We look for the isotropic strain that brings the band gap of ZnS (wurtzite) to 2.93 eV. A deviation of 0.01 eV is allowed. The method is r2SCAN, in the unnamed code. The available settings are -2.71, -2.62, -1.69, -1.24, -0.85, 0 and +5.88 %, and no others.

We begin at -2.71 % and get 3.17 eV. Run one used an end setting and came out too high. That leaves settings on one side only. Next is -1.69 %, which gives 3.02 eV.

A linear estimate from the last two runs gives about -1.078 %. The closest setting we can use is -1.24 %. The result is 2.95 eV. This moved toward the target, but not far enough. The next run is at -0.85 %. It gives 2.89 eV. No setting meets the target. The settings -1.24 % and -0.85 % are neighbours, and 2.93 eV lies between their results. Neither is close enough. The nearest is -1.24 %, which gives 2.95 eV. Linear interpolation puts the target at about -1.110 %.